We look for the strain along [0001] under uniaxial stress at which the volume per atom of NbC (WC type) reaches 11.330 Å³, within 0.010 Å³, using PBEsol in VASP. Any run has to use one of -1.6, -0.8, 0, +0.8 and +1.6 %.

First, at −1.6 %: 11.233 Å³.

The value so far is too low. Since stretching a crystal usually gives it more volume, the next run uses 0 %, which gives 11.335 Å³.

This lies within the tolerance of the target, so the search ends after two runs.

Between the runs, an interpolation puts exactly 11.330 Å³ at about −0.078 %.